### Looking through crystals that contain oxygen for a given elastic constant C12

Among 12 crystals that contain oxygen, which one reaches an elastic constant C12 of 87 GPa, to within 3 GPa? Candidates are calculated one by one with SevenNet-0 in SevenNet.

For each candidate, the table below lists the volume per atom from earlier calculations.

```
candidate	structure	volume per atom (Å³)
Eu2SeO	R-3m	22.3
AlGa3O6	R3	9.7
Zr2CO	P6_3/mmc	12.8
Mg4SiGeO8	I-4	12.1
HfO2	I4_1/amd	14.2
NaCaO2	P4/mmm	14.0
CaTiO3	cubic perovskite	11.8
In6IrSn2O8	Fm-3m	16.7
Mg2Cu2CO	R3m	11.8
MgAs2O6	P-42_1m	10.2
GaHgSn2O6	R3	12.7
KLaCd2O4	P4/mmm	16.8
```

Among crystals that contain oxygen, the volume per atom and the elastic constant C12 have mostly moved in opposite directions in earlier results: where the volume per atom is larger, the elastic constant C12 is usually lower. The search uses this as a guide.

I start with GaHgSn2O6, which gives 120 GPa. Since the value is too high, a larger volume per atom is needed. KLaCd2O4 has 16.8 Å³ and gives 88 GPa. That matches the target of 87 GPa, and the search stops after two runs.